For FeCoNiCu (Pmm2), the biaxial strain in the (001) plane is to be found at which the density equals 8.78 g/cm³ within 0.02 g/cm³. To this end, a series of calculations is performed in VASP with PBEsol. Runs were possible at -1.5, 0, +1.5 and +3 % only, and the discussion below is confined to these settings.

Beginning at +1.5 %, the first run returns 8.94 g/cm³.

At +3 %, the calculation gives 8.78 g/cm³. This setting was selected because the preceding value was too high and because stretching a crystal usually lowers its density. The result agrees with the target of 8.78 g/cm³ to within the tolerance, so no further runs are required.